The question is which of 10 crystals of space group P-3m1 that contain nitrogen has a density of 8.118 g/cm³, to within 0.300 g/cm³. Candidates are calculated one after the other with PBEsol in VASP. The candidates and their known mean atomic masses are listed below.

```
candidate  mean atomic mass (u)
Zr4Nb2CN5                    53
ScGaN2                       36
TaNbN2                       75
Sc3GaN4                      33
HfW2CN2                      98
GaIn2N3                      57
HfMo2N3                      69
TiWCN                        64
Ti4Nb2CN5                    38
Hf4Nb2CN5                    82
```

The choice among candidates rests on a trend seen earlier for crystals of space group P-3m1 that contain nitrogen. There, a higher density mostly accompanies a higher mean atomic mass.

First, HfW2CN2 is examined. Its density is 15.451 g/cm³.

This result is too high. A crystal with a lower mean atomic mass is taken next. This is Zr4Nb2CN5, with a mean atomic mass of 53 u, and it gives 7.650 g/cm³.

A linear estimate from the last two results places the target near a mean atomic mass of 56 u. The closest remaining candidate is GaIn2N3, at 57 u. Its result is 8.206 g/cm³.

It meets the target of 8.118 g/cm³ within the tolerance. The search ends after three runs.